The question here is at which pressure the lattice parameter a of CdCl2 (R-3m) reaches 3.723 Å, within 0.007 Å. Calculations with PBE+D3(BJ) in Quantum ESPRESSO answer it. Since the calculations can only be done at 0, 1.5, 3 and 6 GPa, the question really comes down to which of these settings gets closest.

At 0 GPa, the starting point, the result is 3.864 Å.

The current result is too high, and pressure usually shortens the lattice parameters. Putting those two together, the next setting to try was 1.5 GPa. It gave 3.822 Å.

If the value changed linearly, the target would be reached near 5.0 GPa. So the next run is at 6 GPa, the nearest setting available, giving 3.722 Å.

This is close enough to the target of 3.723 Å, and the search ends after three runs.